**A target surface energy among films that contain gallium**

The workflow calculates the surface energy of 12 films that contain gallium, one at a time. It stops when a result lies within 0.05 J/m² of 0.39 J/m². The calculations use r2SCAN in the unnamed plane-wave code.

For each candidate, the mean nearest-neighbour distance is already known from earlier calculations. The table shows these values.

```
candidate	crystal structure	film	mean nearest-neighbour distance (Å)
GaCdSbSe(11-20)	R3m	15.1 Å	2.5462
Sr2TaGaO6(100)	I4/m	5.5 Å	1.9841
GaNi7P2(100)	I4/mmm	5.4 Å	2.2386
Al2Ga3SbP4(11-20)	R3m	3.9 Å	2.3177
Al3GaO6(11-20)	R-3	4.9 Å	1.7751
AlGaIn2Sb4(010)	Cm	6.8 Å	2.7066
Ga3Pt2(0001)	P-3m1	5.3 Å	2.5780
Al2Ga3InSb6(10-10)	P31m	13.1 Å	2.6575
GaIn4Sb5(100)	I-4m2	4.6 Å	2.7458
YGaIn2N4(010)	Cm	5.4 Å	2.0110
ZnGaAu(10-10)	P-62m	12.5 Å	2.6387
Li3AlGa2Se3S3(010)	Cm	5.5 Å	2.3538
```

The choice of candidates is guided by earlier results for films that contain gallium. In these, the surface energy is mostly lower when the mean nearest-neighbour distance is larger. The first candidate is Al2Ga3SbP4(11-20). Its surface energy comes out as 0.61 J/m². This result is too high. The next candidate therefore has a larger mean nearest-neighbour distance. It is GaCdSbSe(11-20), with a mean nearest-neighbour distance of 2.5462 Å. Its result is 0.43 J/m². The sought crystal has been found. No further candidates are checked.